Question: at what biaxial strain in the (100) plane is the mean nearest-neighbour distance of Ga2In2Sb3As (Pm) equal to 2.579 Å, within 0.002 Å? Method: PET-OMat-S+D3(BJ) calculations with UPET. Keep in mind that runs can be done at -3, -2, -1 and 0 % and nowhere in between.

The first run, at 0 %, gives 2.610 Å. The current value is too high. Since stretching a crystal usually moves its atoms apart, we choose -2 %, and the result is 2.586 Å.

Draw a straight line through the last two results: it hits the target near -2.6 %. The nearest setting we can use is -3 %, and it gives 2.574 Å. Here the search ends without a match. The results for -3 % and -2 % bracket 2.579 Å, but neither is close enough. The best available is -3 %, giving 2.574 Å. Straight-line interpolation puts the target at about -2.6 %.